### Search over pressure for a target lattice thermal conductivity at 300 K in SiSn (wurtzite)

The search described below seeks the pressure at which SiSn (wurtzite) has a lattice thermal conductivity at 300 K of 50 W/(m K), within 1 W/(m K), with every run done with PET-MAD-S 1.6+D3(BJ) in UPET. Runs are available at 0, 1, 2 and 4 GPa and at no other settings, which means the setting in question can only be one of these.

At 0 GPa, the first value obtained is 58 W/(m K).

With the first run placed at an extreme setting and its result too high, the remaining choices all lay on one side of it. The search therefore continued with 1 GPa, and the result there was 54 W/(m K).

A straight line through the last two runs reaches the target at about 2.0 GPa, so the nearest available setting, 2 GPa, is taken next and gives 50 W/(m K).

This lies within the tolerance, so the search ends here after three runs.